I want to know at which pressure the mean nearest-neighbour distance of B2PN (P3m1) comes to 1.7190 Å, within 0.0006 Å. To find out, I run GFN1-xTB calculations in tblite. For this question, I am limited to 0, 1.5, 3 and 6 GPa.

I begin at 0 GPa, which gives 1.7220 Å.

My result is too high at this point. Since pressure usually brings the atoms closer together, the next setting should be 1.5 GPa. It gives 1.7190 Å.

That is close enough to the target of 1.7190 Å, and I stop after two runs.